The aim is to find the biaxial strain in the (001) plane at which the band gap of CdSiP2 (I-42d) reaches 1.760 eV, within 0.010 eV, using r2SCAN calculations in the unnamed code. Runs are possible only at the following settings: -1.5, -0.75, 0, +0.75 and +1.5 %.

The search begins at +1.5 %, which gives 1.469 eV. Too low at the extreme setting means the remaining settings are all on one side. The next run uses 0 % and returns 1.604 eV. From the last two runs, a straight line puts the target at about -1.73 %. Closest to that is -1.5 %, with a result of 1.761 eV. With this result inside the tolerance, no further runs are needed.

The table below lists every run described above, in the order in which it was made.

\begin{tabular}{lr}
\hline
strain (\%) & band gap (eV) \\
\hline
1.5 & 1.469 \\
0 & 1.604 \\
-1.5 & 1.761 \\
\hline
\end{tabular}